# Finding a suitable Young's modulus among crystals of space group Pm-3m that contain sulfur

Among 8 crystals of space group Pm-3m that contain sulfur, we look for one with a Young's modulus of 71.16 GPa, within 5.00 GPa. The Young's modulus is calculated with PET-OMAD-S using UPET 0.3.1, for one candidate after another. We begin with what is already known. Earlier calculations provide the formation energy for every candidate, and these values are collected here.

```
candidate  formation energy (eV/atom)
Lu4SeS3                        -1.698
Sc4S3N                         -1.852
Sc4SN3                         -1.842
Ca3SnS                         -1.164
Sc4SeS3                        -1.930
Sr3PbS4                        -1.804
La4SeS3                        -2.007
Y4SeS3                         -2.067
```

For crystals of space group Pm-3m that contain sulfur, a higher formation energy has mostly gone together with a lower Young's modulus in earlier results. We use this to decide which candidate to try.

We begin with Sc4SeS3. Its Young's modulus comes out as 138.00 GPa.

This is too high, so a crystal with a higher formation energy comes next: Lu4SeS3, with -1.698 eV/atom. It gives 47.04 GPa.

A linear estimate from the two most recent results suggests a formation energy of roughly -1.760 eV/atom. The closest candidate left is Sr3PbS4, at -1.804 eV/atom, which yields 75.69 GPa.

Since the result lies within the tolerance of the target, this is the crystal we were searching for.